Finding the thickness of a film with (11-20) faces at which Hg2TeSe (R3m) reaches a target minimum direct gap

We look for the thickness of a film with (11-20) faces that brings the minimum direct gap of Hg2TeSe (R3m) to 0.72 eV (tolerance 0.04 eV), using PBE in GPAW 26.7.0. All structures were relaxed with PBEsol before these calculations. Runs are possible only at 4.5, 6.7, 9 and 11.2 Å.

The first run, at 4.5 Å, gives 1.23 eV.
The opening run takes an extreme setting. Its value comes out too high, so only the settings on one side stay in play. Next is 6.7 Å, which gives 0.73 eV.
With 0.73 eV at 6.7 Å, the search ends after two runs.